Which share of S replaced by Se puts the band gap of Na2Cd3S4 (P-43m) at 1.188 eV, allowing 0.020 eV either way? Runs with PBEsol in VASP provide the answer. Runs were possible at a fixed set of values, namely 0, 25, 50, 75 and 100 %.

The first run, at 0 %, gives 1.347 eV. The first result, from an end of the range, was too high. All remaining settings lie on one side of it. The next choice is 50 %. That run returns 1.028 eV. A straight line through the last two runs reaches the target at about 25 %. The nearest available setting is 25 %, which gives 1.181 eV. That is within the tolerance, so the search ends here.